Using PBEsol in VASP, I searched for the share of N replaced by C at which Sc3InN4 (Cmmm) has a lattice parameter c of 3.2123 Å, within 0.0010 Å. My runs can be set up at 0, 6.25, 12.5 and 25 % and nowhere else.

A first calculation at 0 % gives 3.2030 Å.

My first run used a setting at one end of the range, and its value came out too low. That leaves only the settings on one side, so I ran 12.5 % next. It gives 3.2275 Å.

A straight line through the last two runs reaches the target at about 4.7 %. The nearest setting available is 6.25 %, which gives 3.2126 Å.

The result meets the target of 3.2123 Å within the tolerance, so the search ends after three runs.